Among 12 crystals of space group Immm that contain nickel, one is sought whose minimum optical phonon frequency equals 94.8 cm⁻¹ to within 3.0 cm⁻¹. Candidates are calculated one by one with MACE-MPA-0 in MACE. Values of the volume per atom from earlier calculations are given below for all candidates.

| candidate | volume per atom (Å³) |
|---|---|
| Fe3Ni2 | 11.531 |
| Ni2Pd | 12.536 |
| Co2Ni3Si10 | 13.190 |
| In3Ni | 21.744 |
| NiIr2Si6 | 14.910 |
| Co3Ni2Si10 | 13.100 |
| KNi2Sb2P2 | 22.955 |
| Ni6Cu2AuSn3 | 13.852 |
| Co4NiSi10 | 13.031 |
| Mn2Ni5 | 11.516 |
| Co2Ni2Cu | 11.142 |
| Ni2Cu3 | 11.521 |

The choice is guided by earlier results for crystals of space group Immm that contain nickel. In these, a larger volume per atom mostly accompanies a lower minimum optical phonon frequency.

Starting with Co3Ni2Si10, the result is 85.9 cm⁻¹. The value lies below the target. Next comes Fe3Ni2, which has a smaller volume per atom, namely 11.531 Å³, and gives 96.2 cm⁻¹. The target was 94.8 cm⁻¹. This crystal meets it within the tolerance, so the search stops here.